## Biaxial strain in the (010) plane as a control parameter for the effective hole mass of RbNa5S6 (Amm2)

We want to find the biaxial strain in the (010) plane at which RbNa5S6 (Amm2) has an effective hole mass of 1.17 mₑ, to within 0.01 mₑ. The calculations are done with LDA in GPAW 26.7.0. The runs can only be carried out at the following settings: -1.5, 0, +1.5 and +3 %.

We begin with 0 %, which yields 1.24 mₑ. Too high. To learn the direction, we make a second run at -1.5 %, which yields 1.35 mₑ. A straight line through the last two runs reaches the target at about +1.0 %. The nearest available setting is +1.5 %, which gives 1.19 mₑ. The last change helped but did not go far enough. Going on to +3 % gives 1.17 mₑ. With this, the target of 1.17 mₑ is met within the tolerance, and the search stops.